Selection of films with (0001) faces with a given surface energy

We search 13 films with (0001) faces for a surface energy of 1.68 J/m², within 0.06 J/m², calculating one candidate at a time with CHGNet 0.3.0 in the chgnet package. The table below lists the mean nearest-neighbour distance of each candidate from earlier calculations.

| candidate | crystal structure | film | mean nearest-neighbour distance (Å) |
|---|---|---|---|
| Cu(0001) | hcp | 10.3 Å | 2.53 |
| Sb(0001) | R-3m | 14.7 Å | 2.91 |
| Fe2O3(0001) | R-3c | 8.8 Å | 1.94 |
| CrSi2(0001) | P6_222 | 6.3 Å | 2.43 |
| Ti(0001) | hcp | 9.2 Å | 2.75 |
| Mn3Sn(0001) | P6_3/mmc | 6.5 Å | 2.69 |
| Zn(0001) | hcp | 10.2 Å | 2.66 |
| Tl(0001) | hcp | 5.6 Å | 3.39 |
| Ir(0001) | hcp | 6.7 Å | 2.68 |
| Mg2Au3(0001) | P-3m1 | 5.6 Å | 2.74 |
| Co3Ir(0001) | P6_3/mmc | 6.2 Å | 2.49 |
| Ni(0001) | hcp | 16.1 Å | 2.47 |
| SiO2(0001) | P3_221 | 5.5 Å | 1.58 |

Among films with (0001) faces, a larger mean nearest-neighbour distance has mostly gone with a lower surface energy in earlier results, and the search uses this as a guide.

1. We start with Co3Ir(0001), which gives 1.46 J/m².
2. This lies below the target. With its smaller mean nearest-neighbour distance of 2.47 Å, Ni(0001) is calculated next and gives 1.71 J/m².

This crystal satisfies the tolerance and is the one looked for, and the search concludes after two runs.